Crystals that contain aluminium: picking a crystal by its band gap

We search 10 crystals that contain aluminium for a band gap of 6.101 eV within 0.200 eV, computing one candidate at a time with G0W0@PBE in VASP. A separate PBE relaxation fixed the crystal structures before this step. For each candidate you already know the mean atomic mass, as listed here.

| candidate | structure | mean atomic mass (u) |
|---|---|---|
| AlGa5P6 | Pm | 46.8 |
| AlInAsP | R3m | 61.9 |
| Ba2NbAlO6 | Fm-3m | 49.1 |
| ZrAlAg2BO6 | R3m | 40.1 |
| ScAl3N4 | P-43m | 22.7 |
| Ba2TaAlO6 | P4/mmm | 57.9 |
| NaAlH4 | I4_1/a | 9.0 |
| ScAlN2 | C2/m | 25.0 |
| AlGa2In3P6 | Pm | 58.1 |
| YAlO3 | R-3c | 32.8 |

We pick candidates with a simple rule that holds for crystals that contain aluminium: a higher mean atomic mass usually comes with a smaller band gap.

For NaAlH4, the first candidate, you obtain 7.128 eV. That is too high, so the next candidate has a higher mean atomic mass: ScAlN2, with 25.0 u. It gives 1.983 eV. That is too low, so the next candidate has a lower mean atomic mass: ScAl3N4, with 22.7 u. It gives 4.367 eV. After three runs, the search stops. The results and the search rule put the mean atomic mass of the wanted crystal between 9.0 u and 22.7 u. No untried candidate falls in this window, so the search returns no crystal. Of all results, NaAlH4 comes closest, with 7.128 eV.